Finding the biaxial strain in its plane that gives SnSeS (single layer) a target mean nearest-neighbour distance

Search for SnSeS (single layer): at what biaxial strain in its plane is the mean nearest-neighbour distance equal to 2.73 Å, within 0.01 Å? Each run is a PBE calculation in VASP 6.6.1. Runs are available only at 0, +1.5, +3 and +6 %.

At 0 %, the first run gives 2.66 Å. The value so far is too low. Since stretching a crystal usually moves its atoms apart, the next setting is +1.5 %. It gives 2.67 Å. The value moved the right way, not far enough. Going on to +6 % gives 2.72 Å. This is within the tolerance. The search ends.